The task here is to pick out, from 12 crystals of space group R3m that contain phosphorus, one with a formation energy of -0.5175 eV/atom to within 0.0300 eV/atom. The formation energy is calculated one crystal after another, using LDA in SIESTA.

Here is the known mean atomic mass for every candidate:

| candidate | mean atomic mass (u) |
|---|---|
| MgSnAsP | 62.2 |
| Ga2In3AsP4 | 68.3 |
| In2SbP | 95.6 |
| AlSbP2 | 52.7 |
| Al4As3P | 45.5 |
| Al3In2AsP4 | 50.9 |
| AlIn4As3P2 | 77.3 |
| MgCuPCl | 38.6 |
| Al3Ga2AsP4 | 41.9 |
| Ga4InAsP4 | 59.3 |
| Zn2PBr | 60.4 |
| Al2PN | 24.7 |

For crystals of space group R3m that contain phosphorus, previous results show the formation energy is mostly higher where the mean atomic mass is higher. We use this to pick the next candidate.

I started with In2SbP, which gives a formation energy of -0.0947 eV/atom.

That's too high, so next is a crystal with a lower mean atomic mass: MgSnAsP, at 62.2 u. It gives -0.2398 eV/atom.

The result is above the target, so the next candidate should have a lower mean atomic mass. Al3Ga2AsP4 has 41.9 u and comes out at -0.4940 eV/atom.

That is the one. Finished after three runs.